# Finding the share of Mo replaced by Ta that gives WMo3N4 (P-6m2) the wanted formation energy

The question is at which share of Mo replaced by Ta the formation energy of WMo3N4 (P-6m2) reaches -0.9875 eV/atom, within 0.0300 eV/atom. We answer it with PET-OMat-S calculations in UPET. Runs exist for 0, 33.3, 66.7 and 100 %. Those are the only settings we can pick from.

We start at 66.7 % and get -0.7795 eV/atom.

That's too high, but one run doesn't tell us which way to go, so we try 0 % next. It gives -0.3590 eV/atom.

A straight line through the last two results hits the target at roughly 100 %. The nearest setting to that is 100 %, which gives -0.9672 eV/atom.

This is close enough to the target of -0.9875 eV/atom, and we can stop.